Setting the mean nearest-neighbour distance of Nb2AsP (Pc) through the biaxial strain in the (001) plane

The task is set for Nb2AsP (Pc). At which biaxial strain in the (001) plane does its mean nearest-neighbour distance come to 2.548 Å, within 0.003 Å? Calculations with PBEsol in GPAW are used to answer this. Calculations can be carried out at -3, -1.5, 0, +1.5 and +3 %, and at no other settings.

First, 0 % is tried. It gives 2.527 Å. The present value is too low. The side to search is set by a known relation: stretching a crystal usually moves its atoms apart. Accordingly +1.5 % is used. It yields 2.542 Å. The last step went the right way, but not far enough. So +3 % is tried, further on. It gives 2.557 Å. No setting meets the tolerance. The target of 2.548 Å lies between the results of +1.5 % and +3 %, which are neighbours among the available settings. Neither result is close enough. The nearest is obtained with +1.5 %, at 2.542 Å. A straight line between the two results reaches the target at about +2.1 %.